Matching a chosen Debye temperature within crystals of four elements

The search covers 11 crystals of four elements, looking for a Debye temperature of 349.6 K give or take 8.0 K. Each candidate is calculated in turn, with PBE in GPAW.

Earlier calculations give the mean nearest-neighbour distance of each candidate, as listed below.

```
candidate     structure  mean nearest-neighbour distance (Å)
Ba2NbBiO6         Fm-3m                               2.2453
Mg3TeSeS           P3m1                               2.5810
Sr2HfPbO6         Fm-3m                               2.2559
CaTi2PbO6          Pmm2                               1.9721
AlAgSeS      I2_12_12_1                               2.3952
Na4Ag2SbAs         Amm2                               2.8653
InBSbP             P3m1                               2.2169
Zr3TiNi4Sn4       P-43m                               2.6263
Al2InAs2N         I-4m2                               2.2786
CaCdSn2O6            R3                               2.1162
Rb2K2Se3S3           Cm                               2.6876
```

In earlier results for crystals of four elements, the Debye temperature was mostly lower where the mean nearest-neighbour distance was larger. This rule, limited to crystals of four elements, informs the selection.

1. For AlAgSeS, the first candidate, the Debye temperature is 241.9 K.
2. Too low. The next candidate should have a smaller mean nearest-neighbour distance, so CaCdSn2O6 (2.1162 Å) is tried. It gives 404.0 K.
3. Linear estimate from the last two results: a mean nearest-neighbour distance of about 2.2098 Å. The closest remaining candidate is InBSbP, at 2.2169 Å. It gives 348.4 K.

That result meets the target of 349.6 K, and the search stops after three runs.